Finding a target maximum zone-centre phonon frequency without LO shift among crystals that contain chromium

Target: a maximum zone-centre phonon frequency without LO shift of 129 cm⁻¹ ± 30 cm⁻¹, among 12 crystals that contain chromium. Each maximum zone-centre phonon frequency without LO shift is calculated individually with SevenNet-l3i5 in SevenNet 0.13.0.

The table lists the volume per atom of each candidate, taken from earlier calculations.

\begin{tabular}{lrr}
\hline
candidate & structure & volume per atom (Å³) \\
\hline
Cr3NiAs4 & P-3m1 & 15.821 \\
CrPb2 & P6\_222 & 25.963 \\
Ba2HfCrO6 & P4/mmm & 13.891 \\
NbCrSi3C5 & P3m1 & 11.319 \\
Ti2Cr2C3 & C2/m & 10.480 \\
HfTi4CrN6 & P3m1 & 9.810 \\
CrH2 & fluorite & 5.774 \\
YCrO3 & Pnma & 11.436 \\
ZrCrN2 & P-6 & 10.960 \\
Cr6PdIr & P-6m2 & 12.640 \\
SrCaCrBiSe6 & F-43m & 28.473 \\
Cr6FeNi & Pm-3 & 11.489 \\
\hline
\end{tabular}

In earlier results for crystals that contain chromium, the maximum zone-centre phonon frequency without LO shift is mostly lower where the volume per atom is larger. The search relies on this within these crystals.

The first candidate is NbCrSi3C5, with a maximum zone-centre phonon frequency without LO shift of 856 cm⁻¹. That is too high, so a crystal with a larger volume per atom comes next: CrPb2, with a volume per atom of 25.963 Å³. It gives 111 cm⁻¹. This crystal meets the target of 129 cm⁻¹ within tolerance, so the search stops.